The task was to determine the biaxial strain in the (110) plane that brings the phonon-limited electron mobility at 300 K normal to the strained plane of BeS (zinc blende) to 585 cm²/(V s) within 30 cm²/(V s). I used r2SCAN in VASP for this. The mobility also draws on other calculations: HSE06 bands from VASP, and GGA electron–phonon couplings from Quantum ESPRESSO. Please keep in mind that the runs are restricted to -1.5, -0.75, 0, +0.75 and +1.5 %.

The first run, at 0 %, gave 508 cm²/(V s).

This value is too low. As one run does not show which way to go, I tried -0.75 % next, which gave 656 cm²/(V s).

The search ends without a suitable setting. Between the neighbouring settings -0.75 % and 0 %, the results enclose 585 cm²/(V s), yet both fall outside the tolerance. The nearest is -0.75 %, at 656 cm²/(V s), and linear interpolation places the target at roughly -0.39 %.